The task is to pick, from 10 crystals that contain lithium, a crystal whose maximum zone-centre phonon frequency without LO shift is 834.0 cm⁻¹, give or take 20.0 cm⁻¹. Each candidate is calculated in turn with PET-MAD-S 1.6, using UPET.

We already know the mean atomic mass of every candidate. It is shown in the table below.

```
candidate                  mean atomic mass (u)
Li2VSbO6 (R-3)                               28
CaLiInF6 (P-31c)                             31
LiCdCu2 (P6_3/mmc)                           62
LiIn3Sb2Te2 (P-4m2)                         106
Li3ScCl4F2 (I4/mmm)                          25
LiAl2AgTe4 (I-4)                             85
LiAlAg2 (Heusler)                            62
LiPbF3 (cubic perovskite)                    54
Li2LuBiS4 (C2/m)                             66
LiInAsCl (P-6m2)                             58
```

Earlier calculations on crystals that contain lithium show a trend that guides our choice: crystals of this kind with a higher mean atomic mass mostly have a lower maximum zone-centre phonon frequency without LO shift. First we take LiPbF3, for which the maximum zone-centre phonon frequency without LO shift is 463.3 cm⁻¹. Too low, so next comes Li3ScCl4F2 with a lower mean atomic mass of 25 u, giving 848.6 cm⁻¹. Because this result is within the tolerance, this crystal is the one we were looking for.